Among 15 crystals that contain aluminium, one with a band gap of 0.922 eV, within 0.090 eV, is sought. Calculations use optPBE-vdW in VASP, for one candidate at a time. The table below gives the mean nearest-neighbour distance of every candidate. These values come from earlier calculations.

| candidate | structure | mean nearest-neighbour distance (Å) |
|---|---|---|
| TiAlN2 | R-3m | 2.0649 |
| Ti6AlNi | Pm-3 | 2.5397 |
| Y2AlCu3O6 | C2/m | 1.9361 |
| TiNb2AlC2 | P6_3/mmc | 2.2918 |
| AlS | P6_3/mmc | 2.3334 |
| Al3CoNiRu | P3m1 | 2.5020 |
| LaAlAu2O4 | C2/m | 2.0224 |
| Zn4AlGaAg2Se8 | Amm2 | 2.4858 |
| AlSiTe | R-3m | 2.5249 |
| LiAlS2 | I-42d | 2.3191 |
| Al3NiIrRu | P3m1 | 2.5492 |
| AlCuO2 | R-3m | 1.9013 |
| Al3NiCuRu | P3m1 | 2.5423 |
| NaZn2AlTe4 | I-42m | 2.7115 |
| Al3SbAsP | Cm | 2.4627 |

Among crystals that contain aluminium, earlier results link a larger mean nearest-neighbour distance to a smaller band gap in most cases. This guides the search.

For TiAlN2, the first candidate, the band gap is 0.000 eV. This is too low. So a crystal with a smaller mean nearest-neighbour distance is next: Y2AlCu3O6, with a mean nearest-neighbour distance of 1.9361 Å. It gives 2.304 eV. A linear estimate from the last two results points to a mean nearest-neighbour distance near 2.0134 Å. The closest remaining candidate is LaAlAu2O4 (2.0224 Å). Its result is 1.383 eV. The search ended without a match. The results so far and the search rule place the wanted crystal at a mean nearest-neighbour distance between 2.0224 Å and 2.0649 Å. No untried candidate falls in that range. The closest result was that of LaAlAu2O4, at 1.383 eV.